Finding the right biaxial strain in the (001) plane for a chosen in-plane stress in Nb (bcc)

At which biaxial strain in the (001) plane does the in-plane stress of Nb (bcc) reach −3.9 GPa, within 0.3 GPa? Calculations with EAM in LAMMPS can answer this. Runs were possible at a fixed set of settings only. These were -1.5, -0.75, +0.75 and +1.5 %.

The search begins at +0.75 %, with a result of 1.6 GPa. The current value is too high. Here the physics helps, since more stretching needs more tensile stress. The next setting is therefore −0.75 %. It gives −1.8 GPa. A linear estimate puts the target at roughly −1.68 %. We try −1.5 %, the nearest setting, and get −3.8 GPa. The value is within the tolerance. No further runs are needed.